## The band gap across crystals of space group C2: a search for one value

The task: find, among 17 crystals of space group C2, a crystal whose band gap is 3.145 eV, within 0.200 eV. Each candidate gets its own r2SCAN calculation in GPAW. The structures come from an earlier relaxation with PBEsol.

Below we list the mean atomic mass of the candidates, known beforehand.

```json
[
  {"candidate": "TeSe", "mean atomic mass (u)": 103.29},
  {"candidate": "Ga3In2N5", "mean atomic mass (u)": 50.88},
  {"candidate": "Si3TeO8", "mean atomic mass (u)": 28.32},
  {"candidate": "Cd2Ge2BiAs2P", "mean atomic mass (u)": 94.98},
  {"candidate": "ZrSnO4", "mean atomic mass (u)": 45.66},
  {"candidate": "Ga3In2P5", "mean atomic mass (u)": 59.37},
  {"candidate": "HfSi2O6", "mean atomic mass (u)": 36.74},
  {"candidate": "In2Cu2SeS3", "mean atomic mass (u)": 66.49},
  {"candidate": "ScInSi2O7", "mean atomic mass (u)": 29.81},
  {"candidate": "Ga3Au2Pt", "mean atomic mass (u)": 133.03},
  {"candidate": "Cd2Ge2Bi3P", "mean atomic mass (u)": 128.50},
  {"candidate": "YScSi2O7", "mean atomic mass (u)": 27.46},
  {"candidate": "TiSi2O6", "mean atomic mass (u)": 22.23},
  {"candidate": "Ti2GaSeS2", "mean atomic mass (u)": 51.42},
  {"candidate": "AlGa2SbAs2", "mean atomic mass (u)": 73.01},
  {"candidate": "Al8Cu3Rh", "mean atomic mass (u)": 42.45},
  {"candidate": "Ga3In2As5", "mean atomic mass (u)": 81.34}
]
```

Among crystals of space group C2, a higher mean atomic mass mostly goes with a smaller band gap, according to earlier results. This guides our next pick.

We start with TiSi2O6, whose band gap comes out at 4.792 eV.

Too high. A higher mean atomic mass should help, so we try Ga3In2N5 (50.88 u) and get 1.106 eV.

We fit a straight line to the last two results and read off a mean atomic mass of about 35.03 u. Next is HfSi2O6, whose mean atomic mass of 36.74 u is closest. It gives 5.765 eV.

Linear estimate: a mean atomic mass of about 44.69 u. Among the remaining crystals, ZrSnO4 (45.66 u) comes nearest, and its result is 3.266 eV.

The result lies within the tolerance of the target, which makes this the crystal we seek.